**Search among crystals that contain vanadium for a target formation energy**

Which of 11 crystals that contain vanadium has a formation energy of −0.662 eV/atom, within 0.020 eV/atom? I calculated the formation energy with PBE+D3(BJ) in GPAW, one candidate at a time.

Values of the mean nearest-neighbour distance from earlier calculations are available for all candidates. They are listed here.

```
candidate         mean nearest-neighbour distance (Å)
VMoS4 (P-3m1)                                   2.372
V2Pt2Se7S (P3m1)                                2.493
ZrVSe2S2 (Pm)                                   2.458
NbVSe4 (P-6m2)                                  2.541
VPSe4 (P-6m2)                                   2.517
VWS4 (P-6m2)                                    2.376
VPt2Se6 (C2/m)                                  2.516
VMoTe3S (P3m1)                                  2.590
VS2 (CdI2 type)                                 2.337
V2Re2TeS7 (P3m1)                                2.394
VSnS4 (P3m1)                                    2.470
```

Among crystals that contain vanadium, earlier results show that those with a larger mean nearest-neighbour distance mostly have a higher formation energy. I used this to guide the choice. For the first candidate, VWS4, the formation energy is −0.980 eV/atom. That is too low, so I turned next to a crystal with a larger mean nearest-neighbour distance: VSnS4, whose mean nearest-neighbour distance is 2.470 Å. It gives −0.667 eV/atom. This is the crystal sought, with a value that matches −0.662 eV/atom within the tolerance.